### Target volume per atom among crystals that contain chlorine

To identify which of 9 crystals that contain chlorine has a volume per atom of 21.358 Å³, within 0.400 Å³, candidates are calculated singly with PET-OMAD-S in UPET 0.3.1. Known values of mean atomic mass for all candidates are given below.

| candidate | mean atomic mass (u) |
|---|---|
| ZnCl2 (Pnnm) | 45.4 |
| CaClF (half-Heusler) | 31.5 |
| KNa3Cl4 (Pm-3m) | 31.2 |
| Li2ICl (P4/mmm) | 44.1 |
| MgCdAsCl (P-6m2) | 61.8 |
| Ni2NCl (P-4m2) | 41.7 |
| Ga4Cl7 (R-3m) | 47.9 |
| Mg2NCl (R-3m) | 24.5 |
| LiCl (wurtzite) | 21.2 |

Among crystals that contain chlorine, those with a higher mean atomic mass have mostly had a larger volume per atom in earlier results, and the search uses this as a guide. The calculation for Ni2NCl, chosen first, gives a volume per atom of 12.567 Å³. With the result too low, the search turns to a higher mean atomic mass. MgCdAsCl, with 61.8 u, gives 25.015 Å³. The result is too high. The next candidate, Ga4Cl7, has a lower mean atomic mass (47.9 u) and gives 26.057 Å³. The result of Ga4Cl7 did not follow the working rule and moved away from the target. Other factors besides the mean atomic mass are involved, and further candidates are calculated. Since the value exceeds the target, a crystal with a lower mean atomic mass is chosen next. This is Li2ICl, at 44.1 u, which gives 21.523 Å³. The result agrees with the target of 21.358 Å³ within the tolerance. The search ends with this crystal.